Which pressure brings Ba2CuTeSe6 (I4/m) to the wanted volume per atom?

We calculate the volume per atom of Ba2CuTeSe6 (I4/m) with PBEsol in CP2K at several values of the pressure, and stop when it reaches 28.1 Å³ within 0.1 Å³. We restrict the search to 0, 0.5, 1 and 1.5 GPa, since the setup allows runs at these settings only.

The first result is 27.6 Å³, at 1.5 GPa. The last run leaves the value too low. It is known that pressure lowers the volume per atom. Accordingly, the next run takes 0.5 GPa, giving 28.2 Å³. This lies within the tolerance, and the search closes after two runs.